**A target band gap among crystals that contain cadmium**

There are 13 crystals that contain cadmium to choose from. We want one whose band gap is 0.67 eV, within 0.03 eV, and we calculate one candidate at a time with WC in Quantum ESPRESSO 7.5. Before these calculations, each structure had been relaxed with r2SCAN.

Each candidate comes with a known mean atomic mass, as listed here.

```
candidate,structure,mean atomic mass (u)
CdHgS2,Pmc2_1,94
CdSnP2,I-42d,73
SrCd2Bi2,P-3m1,146
CdTe,zinc blende,120
Cd6Te3SeS2,Cm,100
MgCdGe,half-Heusler,70
CdS,NiAs type,72
Cd6SeS5,Cm,76
BeCd2SeS2,P3m1,63
CdGeP2,I-42d,62
Cd5HgS6,P3m1,80
Cd3Te2Se,P-3m1,112
Cd2SiGeAs2P2,C2,67
```

Among crystals that contain cadmium, a higher mean atomic mass has mostly gone with a smaller band gap in earlier results. This helps us decide which candidate to try.

1. We start the search with CdHgS2 and obtain 0.15 eV.
2. Too low. To bring the value up, we move to a lower mean atomic mass. The next candidate is CdGeP2 with 62 u, and it gives 0.69 eV.

We are now within the tolerance, so this is the crystal the search was meant to find.